**Finding the biaxial strain in its plane that gives InS (single layer) a chosen band gap**

The task is to find the biaxial strain in its plane at which the band gap of InS (single layer) reaches 1.880 eV, within 0.030 eV. Calculations with PBEsol in GPAW answer it. The search is limited to 0, +0.8, +1.6 and +2.4 %. Runs cannot be made at any other setting.

The opening run uses 0 %. It yields 1.942 eV. Run one sat at the edge of the available settings. It came out too high. The remaining candidates all lie on one side. Next is +0.8 %. Its value is 1.799 eV. The target, 1.880 eV, sits between two neighbouring settings. These are 0 % and +0.8 %. Each result is outside the tolerance. 0 % gives the nearer value, 1.942 eV. Interpolating between them gives roughly +0.35 %.